Calculations with SevenNet-0 in SevenNet are used to find which of 9 crystals of space group I-4m2 has an elastic constant C11 of 198.7 GPa to within 6.0 GPa, treating one candidate at a time.

Values of the mean nearest-neighbour distance from earlier calculations are available for all candidates and are collected below.

| candidate | mean nearest-neighbour distance (Å) |
|---|---|
| AlGa2Sb2As | 2.78 |
| BaMnIrAs2 | 2.66 |
| Mg2Zn3O5 | 2.00 |
| ZrPtRuSi2 | 2.49 |
| Cd3Se2S | 2.64 |
| ZrNiRuSi2 | 2.46 |
| Hg3Se2S | 2.66 |
| Zn3Se2S | 2.43 |
| ZrCoNiSi2 | 2.39 |

Earlier results for crystals of space group I-4m2 show that those with a larger mean nearest-neighbour distance mostly have a lower elastic constant C11. This guides the choice of candidates. The first crystal taken up is Zn3Se2S, and its elastic constant C11 is found to be 102.1 GPa. This is below the target, so a crystal with a smaller mean nearest-neighbour distance is taken next. The choice is Mg2Zn3O5, whose mean nearest-neighbour distance is 2.00 Å, and it gives 196.8 GPa. This satisfies the tolerance, so the crystal is the one sought. The search required two runs in total.